Calculations with CHGNet 0.3.0, performed in the chgnet package, are used to locate the biaxial strain in the (001) plane at which MgCu2O3 (Pmmn) has a density of 5.46 g/cm³, within 0.01 g/cm³. Calculations are available only at the following settings: -3, -1.5, 0, +1.5 and +3 %.

The search begins at 0 %, where the result is 5.33 g/cm³. It is well established that stretching a crystal usually lowers its density. As the current result was too low, the setting -1.5 % was the sensible next choice, and it returned 5.40 g/cm³. A straight line through the previous two results meets the target at approximately -2.8 %. Running at the nearest available setting, -3 %, gives 5.45 g/cm³. With this result inside the tolerance, the search is complete after three runs.